**Screening films with (100) faces for a wanted minimum direct gap**

Here the search is over 10 films with (100) faces for a minimum direct gap of 3.016 eV, allowing 0.090 eV. The calculations are done one at a time with PBE in Quantum ESPRESSO.

From earlier calculations, the mean nearest-neighbour distance of each candidate is already known:

| candidate | crystal structure | film | mean nearest-neighbour distance (Å) |
|---|---|---|---|
| MgGeN2(100) | Pna2_1 | 8.3 Å | 1.86 |
| CdHg4Se5(100) | I-4m2 | 8.9 Å | 2.63 |
| LiAg3Cl4(100) | C2/m | 6.4 Å | 2.53 |
| MgSiO3(100) | C2/m | 10.4 Å | 1.78 |
| Zn5TeSe4(100) | I-4m2 | 8.3 Å | 2.45 |
| Mg5ZnO6(100) | C2/m | 9.0 Å | 2.05 |
| NaBiSeS(100) | Pmn2_1 | 8.4 Å | 2.81 |
| LaCuSO(100) | P4/nmm | 8.0 Å | 2.28 |
| Ga5As2P3(100) | I-4m2 | 7.9 Å | 2.38 |
| SnO2(100) | Pbcn | 4.8 Å | 2.00 |

To choose the next candidate, it helps that for films with (100) faces a larger mean nearest-neighbour distance has mostly gone with a smaller minimum direct gap in earlier results. First up is NaBiSeS(100), and its minimum direct gap is 0.629 eV. That is too low, so the next candidate should have a smaller mean nearest-neighbour distance: MgSiO3(100), with 1.78 Å. It gives 3.148 eV. From a straight line through the two most recent results, the target should sit at a mean nearest-neighbour distance of about 1.83 Å. The best match left is MgGeN2(100) at 1.86 Å, giving 1.319 eV. After three runs, the search ends without a match. Going by the results so far and the rule that guided the search, the crystal we want should have a mean nearest-neighbour distance between 1.78 Å and 1.86 Å, but none of the candidates left untried falls in that range. The closest result was that of MgSiO3(100), at 3.148 eV.